Tuning the maximum zone-centre phonon frequency without LO shift of ZrSeS (single layer) by biaxial strain in its plane

The aim of this search is to find the biaxial strain in its plane at which the maximum zone-centre phonon frequency without LO shift of ZrSeS (single layer) reaches 310 cm⁻¹, within 1 cm⁻¹. Each setting is checked by a calculation with PBEsol in GPAW 26.7.0. No runs can be made between the listed settings, which are 0, +1, +2 and +3 %.

The first run, at +3 %, gives 299 cm⁻¹. With the starting setting at the edge of what is available and its result below the target, the search can only proceed in one direction. It moves to +2 %, where the calculation returns 306 cm⁻¹.

The linear estimate from the last two runs is about +1.4 %. Taking the nearest available setting, +1 %, the calculation gives 313 cm⁻¹. No available setting meets the tolerance. The target of 310 cm⁻¹ lies between the results of the neighbouring settings +1 % and +2 %, but both miss it by too much. Of the two, +1 % comes closest with 313 cm⁻¹, and linear interpolation places the target at roughly +1.4 %.

Taken together, the runs described in this section are summarised below in the order in which they were made.

| strain (%) | max. phonon at Γ, no LO shift (cm⁻¹) |
|---|---|
| 3 | 299 |
| 2 | 306 |
| 1 | 313 |